### Finding the biaxial strain in the (100) plane that gives a target minimum direct gap for ThCN (C2/m)

The aim is the biaxial strain in the (100) plane at which ThCN (C2/m) has a minimum direct gap of 1.734 eV (tolerance 0.070 eV). Runs were done with PBEsol in the unnamed plane-wave code. There are no runs outside -2, -1, 0 and +2 %, so intermediate settings cannot be checked.

Starting at +2 % gives 2.087 eV. Result of the first run is too high, and it was taken at the outermost setting. The search therefore continues on the only side left, with -1 %, giving 1.595 eV. A straight line through the last two runs hits the target at about -0.2 %. The nearest available setting is 0 %, which gives 1.950 eV. The search ends without a setting inside the tolerance. 1.734 eV lies between the results of the neighbouring settings -1 % and 0 %. Of the two, -1 % is closer, with 1.595 eV. Drawing a straight line between both results gives about -0.6 % at the target.

Below is the complete record of runs, in chronological order.

```
strain (%)  minimum direct gap (eV)
2                             2.087
-1                            1.595
0                             1.950
```